This run series determines the pressure at which the lattice parameter c of Ce3HfO8 (P4/mmm) reaches 10.7643 Å, within 0.0050 Å. Each run is a PET-OMat-S calculation in UPET 0.3.1. The available settings are limited to 0, 1.5, 3 and 4.5 GPa.

The first run is at 1.5 GPa. It gives 10.7474 Å.

The current value is too low. It is known that pressure usually shortens the lattice parameters. The search therefore moves to 0 GPa, which gives 10.7749 Å.

For 0 GPa and 1.5 GPa, the two results lie on opposite sides of 10.7643 Å. These settings are neighbours, so no setting in between can be tried. Neither result is within the tolerance. The closer one is 10.7749 Å, from 0 GPa. Linear interpolation gives an estimate of about 0.6 GPa.